**Band gap of BN (wurtzite) as a function of pressure: locating a target value**

The question addressed here is which pressure gives BN (wurtzite) a band gap of 9.962 eV, to within 0.020 eV. Runs are carried out with GFN1-xTB in tblite. The available runs are restricted to 0, 4, 8 and 16 GPa.

The search begins at 0 GPa, where the value is 9.658 eV. The first run was made at one end of the range of settings, and its value came out too low. Only settings on one side of it therefore remain, so 8 GPa was run next, giving 9.815 eV. A straight line through the last two runs reaches the target at about 15.5 GPa. The nearest available setting is 16 GPa, which gives 9.964 eV. With this the target of 9.962 eV is met to within tolerance, and no further runs are needed.